The aim is to find the biaxial strain in the (001) plane at which the density of Hf2VAlO8 (I-4) reaches 7.311 g/cm³, within 0.020 g/cm³. Calculations with PBE in GPAW are used to answer this. Calculations are available only at the settings 0, +1.2, +2.4 and +3.6 %.

The search begins at +2.4 %, where the result is 7.196 g/cm³. It is established that stretching a crystal usually lowers its density. Since the value so far is too low, the search moved to +1.2 %, where the calculation gave 7.299 g/cm³. This meets the target of 7.311 g/cm³ within the tolerance, and the search concludes after two runs.